# Target density of states near the Fermi level among crystals that contain tantalum

Among 10 crystals that contain tantalum, I search for a density of states near the Fermi level of 0.238 states/eV per atom within 0.020 states/eV per atom, using PBEsol in FLEUR MaX-R8.1 for one candidate after another. The crystal structures had been relaxed with rev-vdW-DF2 before these calculations.

The table gives the known mean atomic mass of each candidate.

| candidate | structure | mean atomic mass (u) |
|---|---|---|
| TaMoS4 | P-6m2 | 67.5 |
| TaPtSe4 | P2/m | 115.3 |
| TaMoTe2S2 | P-6m2 | 99.4 |
| TiTaTe3Se | P3m1 | 115.1 |
| TaPtSnS6 | P3m1 | 76.3 |
| TaNbTe3Se | P3m1 | 122.6 |
| TaMoSe4 | P-6m2 | 98.8 |
| TaSe2 | CdI2 type | 113.0 |
| TaSnTe3Se | P3m1 | 126.9 |
| TaWSe4 | P2/m | 113.4 |

My choice was guided by earlier results for crystals that contain tantalum. In these, a higher mean atomic mass mostly comes with a higher density of states near the Fermi level.

I start with TaMoSe4, whose density of states near the Fermi level comes out at 0.433 states/eV per atom. To bring the value down, I pick TaPtSnS6, with a lower mean atomic mass (76.3 u), and get 0.234 states/eV per atom. This crystal meets the target of 0.238 states/eV per atom, which ends the search.